The aim is to find, among 9 crystals that contain cadmium, a crystal whose shear modulus is 80.7 GPa to within 3.0 GPa. Candidates were calculated one after another using LDA in SIESTA. Values of the volume per atom from earlier calculations are available for all candidates and are shown in the table.

| candidate | structure | volume per atom (Å³) |
|---|---|---|
| CsCd4P3 | R-3m | 24.061 |
| ZnAl4CdO8 | F-43m | 9.793 |
| AlCdAgHgTe4 | I-4 | 31.421 |
| ZnCdHgTe3 | P3m1 | 30.720 |
| CsCdCl3 | cubic perovskite | 27.117 |
| ZnCdRh4O8 | F-43m | 11.220 |
| CdAgN | P-6m2 | 17.277 |
| Cs2CdPbI6 | Fm-3m | 42.598 |
| Mg2ZnCdO4 | R-3m | 10.008 |

Among crystals that contain cadmium, a larger volume per atom has in earlier results mostly gone together with a lower shear modulus, and the search makes use of this.

1. For ZnCdRh4O8, the first candidate, the calculated shear modulus is 47.0 GPa.
2. As the result falls short of the target, the search moves to a smaller volume per atom. The next candidate, ZnAl4CdO8 (9.793 Å³), yields 81.8 GPa.

Since the value is within the tolerance, this crystal is identified as the one sought, and no further candidates need to be examined.